## Finding the pressure that gives PtGe (Pnma) a target shortest interatomic distance

We want to find the pressure at which PtGe (Pnma) has a shortest interatomic distance of 2.502 Å, give or take 0.001 Å. The runs use PBE in the unnamed code. Only the following settings are available for runs: -2, -1, 0, 0.3, 0.7, 1.5, 3, 5, 7.5 and 10 GPa.

At 0 GPa, the first calculation comes out at 2.508 Å. We know that pressure usually brings the atoms closer together. With the current value too high, the workflow steps to 0.7 GPa and obtains 2.506 Å. Going by a straight line through the two latest results, the target should be at roughly 2.10 GPa. So we take 1.5 GPa, the nearest available, and obtain 2.505 Å. A straight line through the last two runs reaches the target at about 3.90 GPa. The nearest available setting is 3 GPa, which gives 2.502 Å. This is within the tolerance of the target, so the search stops here.